The question here is which of the 8 films that contain phosphorus comes to an ionisation energy of 5.19 eV, to within 0.02 eV. Calculations are done one candidate at a time, with LDA in CP2K 2026.2. Geometry relaxation was done separately with PBEsol, and the resulting structures were used as they stood. Values of band gap from earlier calculations are listed for every candidate below.

| candidate | crystal structure | film | band gap (eV) |
|---|---|---|---|
| Al2Ga2AsP2Cl3(100) | – | 10 Å, As at the surface | 1.22 |
| AlGaInSb2P(110) | C222_1 | 11.5 Å | 0.70 |
| Ga2InAsP2(010) | Imm2 | 18.0 Å | 0.52 |
| AlGa2As2P(11-20) | P3m1 | 7.9 Å | 1.04 |
| Al2Ga2SbP2Cl3(100) | – | 10 Å, Sb at the surface | 1.23 |
| In3AsP2(11-20) | P3m1 | 10.5 Å | 0.86 |
| Ga2In2BiP3(010) | Cm | 10.2 Å | 0.63 |
| Al2PN(11-20) | P3m1 | 5.2 Å | 1.33 |

Among films that contain phosphorus, a larger band gap has mostly gone with a higher ionisation energy in earlier results. The search used this as a guide.

Starting with Ga2InAsP2(010), the calculated ionisation energy is 5.11 eV.

To bring the value up, a candidate with a larger band gap is needed. Ga2In2BiP3(010), whose band gap is 0.63 eV, gives 4.88 eV.

Against expectation, Ga2In2BiP3(010) took the result away from the target. Clearly more than band gap is involved. The search proceeds with the remaining candidates. As the result falls short of the target, the next candidate has a larger band gap. In3AsP2(11-20) (0.86 eV) yields 5.19 eV.

As this is close enough to the target of 5.19 eV, no further crystals were examined.